**Finding a wanted elastic constant C11 among crystals of space group P4/mmm**

The aim is to find, among 10 crystals of space group P4/mmm, a crystal whose elastic constant C11 is 213.0 GPa within 20.0 GPa. We use LDA in GPAW 26.7.0 and calculate one candidate at a time.

For each candidate the mean nearest-neighbour distance is already known from earlier calculations:

\begin{tabular}{lr}
\hline
candidate & mean nearest-neighbour distance (Å) \\
\hline
Ba2ZrPbO6 & 2.241 \\
Al2CuRh & 2.546 \\
TiTaC2 & 2.168 \\
Ca2ZrPbO6 & 2.198 \\
Al2CoRu & 2.485 \\
Hg2Ir & 2.717 \\
ZrHfGe2 & 2.671 \\
Sr2ZrPbO6 & 2.214 \\
TiTaCN & 2.142 \\
BaTaNO2 & 2.194 \\
\hline
\end{tabular}

The choice is guided by a trend seen in earlier results for crystals of space group P4/mmm: a larger mean nearest-neighbour distance mostly means a lower elastic constant C11.

First we calculate Al2CoRu and obtain 335.5 GPa. This is too high, so we go to a crystal with a larger mean nearest-neighbour distance: ZrHfGe2, whose mean nearest-neighbour distance is 2.671 Å. It gives 201.1 GPa. This is the crystal we were after, which ends the search after two runs.